Using VASP 6.6.1 with SCAN, 9 films with (110) faces are screened one at a time for an ionisation energy of 3.0 eV, within 0.1 eV. Prior to the calculations, each structure was relaxed with r2SCAN. The table below lists the band gap of each candidate, taken from earlier calculations.

\begin{tabular}{lrrr}
\hline
candidate & crystal structure & film & band gap (eV) \\
\hline
AlSb(110) & zinc blende & 13.2 Å & 0.89 \\
NbN(110) & I4\_1md & 7.1 Å & 0.19 \\
SrTe(110) & rock salt & 11.9 Å & 1.77 \\
AgGaS2(110) & I-42d & 6.1 Å & 2.33 \\
GeO2(110) & I-42d & 9.0 Å & 2.80 \\
GaAs(110) & zinc blende & 16.0 Å & 1.09 \\
BaSe(110) & rock salt & 13.9 Å & 2.06 \\
Si3Ge(110) & Pmma & 4.1 Å, H-capped & 2.91 \\
ZrCoBi(110) & half-Heusler & 11.0 Å & 0.25 \\
\hline
\end{tabular}

As earlier results for films with (110) faces show, a larger band gap usually means a higher ionisation energy. Candidates are chosen with this in mind.

The first candidate is AgGaS2(110), and its ionisation energy comes out as 6.2 eV. Next, ZrCoBi(110), picked for its smaller band gap of 0.25 eV because the last value was too high. It returns 4.1 eV. Too high. Moving to a smaller band gap, the next candidate is NbN(110) (0.19 eV), which gives 2.8 eV. After three runs, the search ends without a candidate. The guiding rule and the data collected place the required band gap between 0.19 eV and 0.25 eV, and no remaining untried candidate lies there. Closest result: NbN(110), with 2.8 eV.